## Setting the uniaxial stress of FeNi (Fmmm) by varying the strain along [100] under uniaxial stress

We ask at which strain along [100] under uniaxial stress the uniaxial stress of FeNi (Fmmm) reaches -2.9 GPa, within 0.5 GPa. We answer this with PBEsol calculations in the unnamed code. Calculations are available only at -2, -1, +1 and +2 %.

The first run, at +1 %, gives 2.3 GPa. The result to date is too high. The next step follows from the fact that more stretching needs more tensile stress. Setting -1 % gives -2.6 GPa. This is within the tolerance, so no further run is needed.